To find which of 16 crystals of space group R-3m comes within 0.3 g/cm³ of a density of 8.9 g/cm³, I ran PBE in the unnamed code for one candidate at a time. The mean atomic mass of each candidate is already known and is listed below.

| candidate | mean atomic mass (u) |
|---|---|
| Pd2Te | 113.48 |
| InB2 | 45.48 |
| Hf2Mo | 150.98 |
| ZnO | 40.69 |
| In3P2 | 81.28 |
| Al3Se2 | 47.78 |
| Ti2Al3N5 | 24.67 |
| Tl3H2 | 123.03 |
| Tl3MoSb2 | 158.77 |
| Ga2P3 | 46.47 |
| La3YO2 | 89.61 |
| Fe | 55.84 |
| Ca2F | 33.05 |
| CaZnC2N2 | 26.25 |
| InPd | 110.62 |
| SbSe | 100.37 |

Earlier results for crystals of space group R-3m show that those with a higher mean atomic mass mostly have a higher density. I used this to choose the candidates.

For Fe, the first candidate, the result is 7.7 g/cm³. Since the value is too low, the next choice is In3P2, whose mean atomic mass is higher at 81.28 u. The result is 5.8 g/cm³. Contrary to expectation from mean atomic mass, the result for In3P2 lies further from the target. The search continues with another candidate. Since the value is too low, the next choice is Tl3H2, whose mean atomic mass is higher at 123.03 u. The result is 8.8 g/cm³. This is the crystal in question. The search is finished after three runs.